Finding the biaxial strain in the (110) plane that gives Mg2Si (antifluorite) a set strain normal to the plane

The task was to find the biaxial strain in the (110) plane that brought the strain normal to the plane of Mg2Si (antifluorite) to -0.5 %, within 0.1 %. Calculations were done with PET-OMAD-S in UPET. Only the settings -1, -0.5, +0.5 and +1 % were accessible to the calculations.

We started at +0.5 %, which gave -0.2 %.

So far the value had been too high. As a crystal that is stretched in a plane usually gets thinner across it, the search continued at +1 %, where the result was -0.5 %. It was within the tolerance, so the search stopped there.